We want to find the biaxial strain in its plane at which NbBiSe2S2 (single layer) has a film height of 3.01 Å, give or take 0.01 Å. To find it, we run PBEsol calculations in GPAW 26.7.0. The available settings are limited to 0, +1.5, +3 and +4.5 %.

The first calculation is done at 0 %. It comes out at 3.13 Å. The first run already used a setting at one end of the range, and its result came out too high. That leaves only the settings on one side, so the next run uses +1.5 %, which gives 3.09 Å. A linear estimate from the last two runs points to about +4.5 %. The nearest setting we can use is +4.5 %, and it gives 3.01 Å. This is close enough to the target, and no further runs are needed.